Searching among crystals of space group P2_1/m for a given band gap

We are given 10 crystals of space group P2_1/m and wish to find one whose band gap lies within 0.2 eV of 4.0 eV. The band gap is computed for a single candidate at a time, with PBE in SIESTA. The crystal structures had been relaxed beforehand with PBEsol.

For every candidate the mean atomic mass is known beforehand, as listed here.

| candidate | mean atomic mass (u) |
|---|---|
| ZrTiO4 | 33.85 |
| Ti2SiGe | 49.11 |
| ZrNbSi2 | 60.08 |
| NaPH4O5 | 12.54 |
| Ta2NiPtSi2 | 111.97 |
| HfSi2N4 | 41.53 |
| Ge2SnN4 | 45.71 |
| ZrSiO4 | 30.55 |
| WMoSi4 | 65.36 |
| MgMnCo2Ag2 | 68.81 |

We are guided by earlier results for crystals of space group P2_1/m: within this group, a higher mean atomic mass mostly goes with a smaller band gap.

1. Starting with MgMnCo2Ag2, the calculation gives 0.0 eV.
2. Since the value is too low, we choose NaPH4O5, with a lower mean atomic mass of 12.54 u, and obtain 5.5 eV.
3. A straight line through the last two results puts the target at a mean atomic mass of about 27.89 u. Of the candidates left, ZrSiO4 (30.55 u) comes nearest, and it gives 4.1 eV.

This is the crystal we were looking for, so the search ends here.